WSeS (single layer): the biaxial strain in its plane required for a prescribed film height

To determine at which biaxial strain in its plane the film height of WSeS (single layer) comes to 3.305 Å (within 0.004 Å), we performed a series of CHGNet 0.3.0 calculations with the chgnet package. Runs can be carried out only at -1.5, -0.75, 0, +0.75 and +1.5 %, with no intermediate settings.

At 0 %, the initial run returns 3.258 Å. This falls below the target, so a second run at -1.5 % was needed to see which way to proceed, and it gives 3.304 Å. With 3.304 Å at -1.5 %, the target of 3.305 Å is reached after two runs.